# Si6SnPb (R3m): setting the mean nearest-neighbour distance by biaxial strain in the (0001) plane

Target: a mean nearest-neighbour distance of 2.445 Å for Si6SnPb (R3m), within 0.001 Å. The setting varied is biaxial strain in the (0001) plane, and each run uses PET-MAD-S 1.6 in UPET 0.3.1. No settings other than -1.5, -1, -0.5 and 0 % are available for calculation.

A first run at -1 % yields 2.438 Å.

-0.5 % is chosen next because the value is too low and stretching a crystal usually moves its atoms apart. It gives 2.445 Å. The result is close enough to the target, and no further runs are needed.